# Finding the biaxial strain in the (0001) plane that gives TaNbCN (P6_3mc) the wanted in-plane stress

We seek the biaxial strain in the (0001) plane at which TaNbCN (P6_3mc) attains an in-plane stress of −8.313 GPa to within 0.800 GPa, determining it through PET-OMat-S calculations in UPET. Calculations are available only at -1.6, -0.8, +0.8 and +1.6 %, so the answer has to be drawn from these settings.

At −0.8 %, the initial calculation yields −4.015 GPa. The result so far was too high, and since more stretching needs more tensile stress, the next run used −1.6 %, which gave −8.081 GPa. The result is therefore close enough to the target, and the search concluded after two runs.